We looked for the pressure that brings the lattice parameter a of NbMoN2 (P-3m1) to 2.8327 Å, with a tolerance of 0.0020 Å, using PET-OMAD-S in UPET 0.3.1. The runs were limited to 0, 5, 10 and 15 GPa, so no other settings were available to us.

At 0 GPa, the result is 2.8651 Å. So far the value is too high. We know that pressure usually shortens the lattice parameters, so the next step was 5 GPa, which gave 2.8488 Å.

From a straight line through the last two runs we expect the target at about 9.9 GPa. The nearest setting is 10 GPa, giving 2.8334 Å. We stopped here, since this result is within the tolerance. In total the search took three runs.